### Finding a target maximum zone-centre phonon frequency without LO shift among crystals of three elements

Among 13 crystals of three elements, we seek one whose maximum zone-centre phonon frequency without LO shift is 403.3 cm⁻¹, to within 20.0 cm⁻¹. Runs in the unnamed code with PBE+D3(BJ) give the maximum zone-centre phonon frequency without LO shift candidate by candidate. The table lists the bulk modulus of every candidate, taken from earlier calculations.

```
candidate        bulk modulus (GPa)
W2TeS3 (Pmn2_1)               59.19
CaAsTe3 (R-3)                 15.41
Ga2SeS (P-3m1)                32.57
GaInS2 (P6_3mc)               31.33
Sc2H3Br3 (R32)                52.02
NbMoSe4 (Pmmn)                55.64
Au2ICl (Amm2)                 24.23
Mo4Te3Se5 (Pm)                51.14
Hf2Se3S (P3m1)                36.81
GaIn3Se4 (Cm)                 27.74
ReTeS (P6_3mc)                58.20
WMoO4 (Cm)                   104.72
ReSeS (R3m)                   55.40
```

In crystals of three elements, a higher bulk modulus usually comes with a higher maximum zone-centre phonon frequency without LO shift, according to earlier results. The search relies on this.

The search begins with ReTeS, whose maximum zone-centre phonon frequency without LO shift is 376.0 cm⁻¹. The result stays under the target. The next candidate, W2TeS3, has a higher bulk modulus (59.19 GPa) and gives 411.9 cm⁻¹. This crystal meets the target of 403.3 cm⁻¹. The search ends after two runs.